The task was to find the pressure at which the density of Ba2ZrTiO6 (Fm-3m) reached 6.49 g/cm³, within 0.02 g/cm³. This was answered with calculations using r2SCAN in VASP 6.6.1. Only the settings 0, 2.5, 5, 7.5 and 10 GPa were accessible to the calculations.

At 0 GPa, the first calculation gave 6.15 g/cm³. So far the value had been too low. It is established that pressure raises the density, so 2.5 GPa was chosen for the next run, and it gave 6.24 g/cm³. The last two runs, joined by a straight line, pointed to about 9.4 GPa. The next run was therefore made at 10 GPa, the nearest available setting, and gave 6.48 g/cm³. That result was close enough to 6.49 g/cm³, so the search stopped after three runs.

For reference, the runs described above are given below in the order in which they were performed.

| pressure (GPa) | density (g/cm³) |
|---|---|
| 0 | 6.15 |
| 2.5 | 6.24 |
| 10 | 6.48 |